### Searching over the strain along [001] under uniaxial stress for a wanted volume per atom of Sb2Se3 (Pnma)

This search concerns Sb2Se3 (Pnma). We want its volume per atom to come to 26.390 Å³, within 0.020 Å³, by choosing the strain along [001] under uniaxial stress. Each setting is calculated with PET-OMat-S+D3(BJ) in UPET. The runs are limited to -4.5, -3, -1.5 and 0 %.

A first run at -3 % gives 26.108 Å³.

The result so far is too low. We know that stretching a crystal usually gives it more volume. So the next run uses 0 %. It gives 26.390 Å³.

The result agrees with 26.390 Å³ within the tolerance. The search ends after two runs.